## Working out the biaxial strain in the (11-20) plane needed for a given minimum direct gap in InTlS2 (P6_3/mmc)

The question was at which biaxial strain in the (11-20) plane the minimum direct gap of InTlS2 (P6_3/mmc) would reach 2.068 eV, within 0.006 eV, and we answered it with LAK calculations in VASP. The structures we used had already been relaxed with PBEsol, a different method from the one used here. Only the settings -1, 0, +1 and +2 % are admissible for the calculations.

Our first try was at 0 %, which came out at 2.052 eV. The value so far was too low. One point could not tell us the direction, so a second run at +1 % was needed, and it gave 2.067 eV. That was within the tolerance, so we stopped there.